**Selecting from sheets that contain germanium by electron affinity**

Among 13 sheets that contain germanium, I searched for one whose electron affinity is 4.05 eV to within 0.07 eV. Each candidate was calculated separately with PBE+D3(BJ) in GPAW 26.7.0.

The band gap of each candidate is known from earlier calculations and is listed below.

\begin{tabular}{lrr}
\hline
candidate & form & band gap (eV) \\
\hline
NaGeI3 & single layer & 2.8 \\
ZnGeBr6 & 2 layers & 1.4 \\
CdGeI4 & 3 layers & 1.9 \\
SiGe5P6 & 2 layers & 0.8 \\
GeP & single layer & 1.7 \\
GeSeS & single layer & 0.0 \\
GeS2 & single layer & 1.4 \\
CrGeTe3 & 2 layers & 0.3 \\
GePbAs2 & 2 layers & 0.2 \\
SiGeP2 & 2 layers & 1.0 \\
CdGeI6 & single layer & 0.3 \\
Cr2SiGeTe6 & 2 layers & 0.3 \\
GeSn3Se8 & 2 layers & 0.3 \\
\hline
\end{tabular}

Earlier results for sheets that contain germanium show that those with a larger band gap mostly have a smaller electron affinity. I use this to guide the choice. My first calculation was for NaGeI3. It gave 3.17 eV. To bring the value up, I picked CdGeI4, with a smaller band gap (1.9 eV), and got 3.94 eV. The two latest results, joined by a straight line, point to a band gap of roughly 1.8 eV. I chose GeP, whose band gap of 1.7 eV is closest, and got 3.96 eV. By a linear estimate from the last two results, the target corresponds to a band gap near 0.8 eV. The closest candidate left is SiGe5P6, at 0.8 eV. It gave 4.20 eV. To bring the value down, I picked SiGeP2, with a larger band gap (1.0 eV), and got 4.09 eV. This is the crystal the search was meant to find, and no further candidates need checking.